Here is how I searched 11 crystals that contain lead for a formation energy of -1.105 eV/atom, within 0.100 eV/atom. The runs used LDA in Quantum ESPRESSO, one candidate at a time.

These are the volumes per atom from earlier calculations, one per candidate.

| candidate | volume per atom (Å³) |
|---|---|
| CdCu2Pb (Heusler) | 16.777 |
| SiPbO3 (Cm) | 13.831 |
| YPb3S4 (Pm-3m) | 23.863 |
| PbSeO3 (P2_1/m) | 14.873 |
| ZrPbS3 (Pnma) | 22.330 |
| GeSnPb2C2 (P3m1) | 20.686 |
| SnPbO3 (cubic perovskite) | 13.160 |
| Ba4Hf2TiPbO12 (I4/mmm) | 13.709 |
| HfPbO3 (cubic perovskite) | 13.621 |
| Pb2SeSO6 (Pm) | 14.339 |
| SiPb4IBr3 (P-43m) | 37.877 |

The choice follows a trend seen for crystals that contain lead: where the volume per atom is larger, the formation energy is mostly higher too. The first run was for GeSnPb2C2. It gave a formation energy of 1.061 eV/atom. The value was too high, so the next candidate needed a smaller volume per atom. SnPbO3 has 13.160 Å³. Its result was -1.664 eV/atom. A linear estimate from the last two results points to a volume per atom near 14.704 Å³. The closest remaining candidate is PbSeO3 (14.873 Å³). The result was -1.286 eV/atom. From the last two results, a linear estimate suggests a volume per atom of about 15.693 Å³. So I ran CdCu2Pb, whose volume per atom of 16.777 Å³ is closest. That gave 0.277 eV/atom. The search came up empty after four runs. For a target of -1.105 eV/atom, the results and the search rule say the volume per atom should lie between 14.873 Å³ and 16.777 Å³. No untried candidate does. PbSeO3 was the closest, at -1.286 eV/atom.